### The change in volume per atom as a criterion for choosing among antimony-doped crystals that contain indium

This section searches 11 antimony-doped crystals that contain indium for a change in volume per atom of 0.95 %, with a tolerance of 0.08 %. The calculations use PET-OMat-S in UPET and proceed candidate by candidate.

The table below lists the distance to the site's neighbours of each candidate, as known from earlier calculations.

| candidate | crystal structure | defect | mean distance to neighbours (Å) |
|---|---|---|---|
| Mg2InAgS4 | I-42m | Sb-doped, cell of 40 atoms | 2.6844 |
| LiInSi2O6 | C2/c | Sb-doped, cell of 40 atoms | 1.9837 |
| Al3Ga2InAs6 | Cm | Sb-doped, cell of 24 atoms | 2.6638 |
| In2SiGeO7 | Cm | Sb-doped, cell of 44 atoms | 1.9192 |
| AlInHgSe2S2 | C2 | Sb-doped, cell of 35 atoms | 2.7256 |
| In | fcc | Sb-doped, cell of 27 atoms | 3.3499 |
| Al5In3P8 | Cm | Sb-doped, cell of 32 atoms | 2.6430 |
| InP | zinc blende | Sb-doped, cell of 32 atoms | 2.6951 |
| InCo3SnS2 | R-3m | Sb-doped, cell of 28 atoms | 2.6530 |
| Al5In2As4P3 | R3m | Sb-doped, cell of 42 atoms | 2.6792 |
| InAlN2 | Cm | Sb-doped, cell of 36 atoms | 2.4837 |

Among antimony-doped crystals that contain indium, a larger distance to the site's neighbours has in earlier results mostly gone together with a smaller change in volume per atom. The search draws on this tendency.

We begin with Sb-doped In2SiGeO7, which gives 1.65 %. This is too high, so a crystal with a larger distance to the site's neighbours comes next. It is Sb-doped InAlN2, with a distance to the site's neighbours of 2.4837 Å, and it gives 6.21 %. With Sb-doped InAlN2, the search moves away from the target. The distance to the site's neighbours clearly does not account for everything. We proceed nonetheless. Since the value is too high, the next candidate should have a larger distance to the site's neighbours. For Sb-doped In (3.3499 Å), the result is 1.00 %. This lies within the tolerance. This crystal is the one that was sought.